At which pressure does the density of BaO (rock salt) reach 6.155 g/cm³, within 0.010 g/cm³? This is determined by calculations with revTPSS in VASP 6.6.1. No settings other than 0, 1, 2 and 4 GPa were considered in the calculations.

A first run is made at 1 GPa. It gives 5.931 g/cm³. The next run used 4 GPa, which gave 6.148 g/cm³. This setting was chosen on the side indicated by physics, since pressure raises the density and the preceding value was too low. The target is met: 4 GPa gives 6.148 g/cm³, after two runs in total.